The aim of this part of the work was to locate the share of Sn replaced by Zr for which the volume per atom of BaSnO3 (cubic perovskite) equals 14.61 Å³ within a tolerance of 0.03 Å³. The calculations were carried out with PBEsol in GPAW. Since runs are possible only at 0, 33.3, 66.7 and 100 %, the answer is restricted to these values.

The first calculation, at 33.3 %, gives 14.20 Å³. This value is too low, and since a single run does not show in which direction to proceed, a second calculation was performed at 100 %, giving 14.60 Å³. This is close enough to the target of 14.61 Å³ to fall within the tolerance, which ended the search.